At what share of Cd replaced by Hg does the lattice parameter a of Cd4Te3Se (Cm) reach 17.1229 Å, within 0.0070 Å? Calculations with PBE in CP2K answer the question. Runs were possible at a fixed set of values, namely 0, 25, 50, 75 and 100 %.

We start at 100 %. The result is 17.2323 Å.

The first run sat at one end of the range of settings, and its result came out too high. That leaves settings on one side only. The next run, at 50 %, gives 17.1490 Å.

The last two runs define a straight line. It hits the target at roughly 34 %. At 25 %, the nearest setting, the value is 17.1273 Å.

This result is close enough to the target of 17.1229 Å. The search is over after three runs.